## Biaxial strain in the (111) plane that gives ZnTe (zinc blende) the wanted minimum direct gap

At which biaxial strain in the (111) plane does the minimum direct gap of ZnTe (zinc blende) come to 1.952 eV? The answer is found by calculations with G0W0@PBE in VASP. A deviation of up to 0.020 eV is accepted. The crystal structures were relaxed beforehand with PBE. Calculations are restricted to the settings -1, 0, +1 and +2 %.

The starting setting is −1 %. The calculated value there is 1.995 eV. An extreme setting was used first. Its result is too high. This leaves the settings on one side only. The workflow selects +1 % from them and obtains 1.809 eV. Since the target lies between the values at −1 % and +1 %, the search narrows to that range. The next setting is 0 %. It gives 1.952 eV. This value lies within the tolerance. The search is complete after three runs.